Finding the pressure that gives AgCl (rock salt) a target minimum direct gap

Using PBE in Quantum ESPRESSO, we looked for the pressure at which the minimum direct gap of AgCl (rock salt) equals 3.201 eV to within 0.020 eV. Only the settings 0, 2, 4, 6 and 8 GPa are available for runs, so the search is limited to these.

A first run at 0 GPa comes out at 2.904 eV.

Since the extreme setting we began with gave a value that was too low, the search could only proceed in one direction. Running 2 GPa next gave 3.026 eV.

The linear estimate from the last two runs is about 4.9 GPa. The closest setting we can use is 4 GPa, which yields 3.141 eV.

The last step went the right way but not far enough, so the next run goes further, to 6 GPa. It gives 3.248 eV.

No available setting gives a result within the tolerance. The target, 3.201 eV, falls between what 4 GPa and 6 GPa produce, and these two are neighbours in the range. Of them, 6 GPa comes closest at 3.248 eV. Interpolating linearly between the two results puts the target at roughly 5.1 GPa.